**Searching crystals of space group I-4 for a chosen band gap**

Using VASP with PBEsol, the band gap is calculated for one candidate at a time, to find which of 13 crystals of space group I-4 has a value of 0.931 eV, within 0.100 eV. The table below lists the formation energy of each candidate, taken from earlier calculations.

```
candidate   formation energy (eV/atom)
Ga5Sb4P                          -0.16
ZnCdCl4                          -1.11
MgCdSi2P4                        -0.31
LaScAlBiO6                       -2.90
Cu2ZnSnSe4                       -0.37
AlIn4SbAs4                       -0.20
Al4SbAs2P                        -0.36
MnGa2S4                          -0.65
Zr2NbAlO8                        -3.22
LiZnPO4                          -2.21
GaInSb2N4                         0.37
ScAlIn2N4                        -0.79
Zr2HfTiO8                        -3.47
```

Earlier results for crystals of space group I-4 show that those with a higher formation energy mostly have a lower value of the band gap. This was used to guide the choice of candidates. Starting with GaInSb2N4, the band gap comes out as 0.000 eV. The result lies below the target, so Cu2ZnSnSe4 is tried next, as its formation energy is lower (-0.37 eV/atom). It gives 0.000 eV. This is too low, so the next candidate has a lower formation energy: ZnCdCl4, with -1.11 eV/atom. It gives 3.502 eV. A straight line through the two latest results points to a formation energy near -0.57 eV/atom. The remaining candidate closest to this is MnGa2S4 (-0.65 eV/atom). The calculation yields 0.887 eV. Since this lies within the tolerance, this crystal is the one being searched for.